A transverse speed of sound of 5.423 km/s is wanted, within 0.100 km/s. The candidates are 13 crystals of four elements. Each is calculated in turn, with PET-MAD-S 1.6 in UPET 0.3.1.

The volume per atom of each candidate is known from earlier calculations. The values are listed below.

```json
[
  {"candidate": "CuAg3Sb4S8 (Pm)", "volume per atom (Å³)": 23.157},
  {"candidate": "YAl2InN4 (P2/m)", "volume per atom (Å³)": 10.836},
  {"candidate": "Sr2Pb2Bi3Cl3 (Cm)", "volume per atom (Å³)": 34.102},
  {"candidate": "AlIn4As4P (R3m)", "volume per atom (Å³)": 26.720},
  {"candidate": "Ti4VC2N3 (R3m)", "volume per atom (Å³)": 9.597},
  {"candidate": "Ga4Te2SeS3 (Cm)", "volume per atom (Å³)": 26.662},
  {"candidate": "Cu2HgPbS4 (I-42m)", "volume per atom (Å³)": 22.193},
  {"candidate": "Zn3Cd3Se2S4 (P3m1)", "volume per atom (Å³)": 23.444},
  {"candidate": "CsGeI2F (P4/mmm)", "volume per atom (Å³)": 33.214},
  {"candidate": "CuPbPF (P4/mmm)", "volume per atom (Å³)": 19.108},
  {"candidate": "Ge4Sn3Te6Se (Cm)", "volume per atom (Å³)": 29.545},
  {"candidate": "In4SbAs2P (P-42m)", "volume per atom (Å³)": 29.240},
  {"candidate": "TiAlWC (P-3m1)", "volume per atom (Å³)": 13.582}
]
```

Earlier results for crystals of four elements show that those with a larger volume per atom mostly have a lower transverse speed of sound. This is used to guide the choice. The first choice is Sr2Pb2Bi3Cl3, with a result of 1.135 km/s. The result is too low. A smaller volume per atom is therefore sought. Ti4VC2N3 is chosen (9.597 Å³), and it gives 5.461 km/s. This is the crystal that was looked for, and the search ends.